The task: find which of 10 crystals that contain oxygen reaches a maximum zone-centre phonon frequency without LO shift of 437 cm⁻¹, within 10 cm⁻¹, calculating one candidate at a time with SevenNet-0 in SevenNet 0.13.0.

Earlier calculations supply the following values of bulk modulus:

```
candidate   structure  bulk modulus (GPa)
Li2NbBiO6         R-3                  93
Bi4PBrO4         C2/m                  67
CaZn5O6            R3                 113
KLaSn2O6       P4/mmm                 138
Cd3Cu4O7         Imm2                  89
LaScAl2O6       P-3m1                 158
Sr2InPO6        Fm-3m                 156
CoSnBi2O6          R3                  83
BaTaSbO6         P312                  81
Mg3Zn4CdO8         Pm                 120
```

Earlier results for crystals that contain oxygen show that those with a higher bulk modulus mostly have a higher maximum zone-centre phonon frequency without LO shift. This guides the choice.

The first candidate is LaScAl2O6, with a maximum zone-centre phonon frequency without LO shift of 829 cm⁻¹. The value is too high, so Bi4PBrO4 is tried next for its lower bulk modulus of 67 GPa. It gives 433 cm⁻¹. This crystal is the one looked for, found after two runs.